**Finding a target effective hole mass among crystals that contain hafnium**

The task is to find, among 12 crystals that contain hafnium, a crystal with an effective hole mass of 1.882 mₑ, give or take 0.060 mₑ. Calculations with r2SCAN, carried out in the unnamed code, are made for one candidate after another.

Each candidate's minimum direct gap is available from earlier calculations, and the table that follows sets these values side by side.

| candidate | structure | minimum direct gap (eV) |
|---|---|---|
| KScHf2O6 | P4/mmm | 2.413 |
| ZrHf2SnO8 | I-42m | 4.549 |
| HfTiSn2O6 | I4mm | 2.485 |
| Hf4PdPt3Ge4 | P-43m | 1.006 |
| HfSiO4 | Cmmm | 2.423 |
| Zr3HfS8 | I-42m | 1.483 |
| Hf2SN2 | P6_3/mmc | 2.337 |
| HfCdN2 | I4_1/amd | 2.061 |
| CaHf2PbO6 | Imm2 | 3.985 |
| HfSiO4 | I4_1/amd | 6.369 |
| BaHf2PbO6 | Imm2 | 4.405 |
| HfSiC2 | P6_3mc | 1.392 |

Among crystals that contain hafnium, a larger minimum direct gap has mostly gone together with a larger effective hole mass in earlier results, and the search uses this to decide which candidate to try. For the first candidate, HfSiO4 (I4_1/amd), the effective hole mass is found to be 2.381 mₑ. Being above the target, the result points toward a smaller minimum direct gap, so we calculate BaHf2PbO6 (4.405 eV) and find 1.194 mₑ. Being below the target, the result points toward a larger minimum direct gap, so we calculate ZrHf2SnO8 (4.549 eV) and find 1.601 mₑ. At this point the search comes to an end without finding the crystal it was after. Both the guiding rule and the earlier results indicate a minimum direct gap between 4.549 eV and 6.369 eV, but among the candidates not yet tried there is none whose minimum direct gap lies between these bounds. The closest of the computed values was that of ZrHf2SnO8, namely 1.601 mₑ.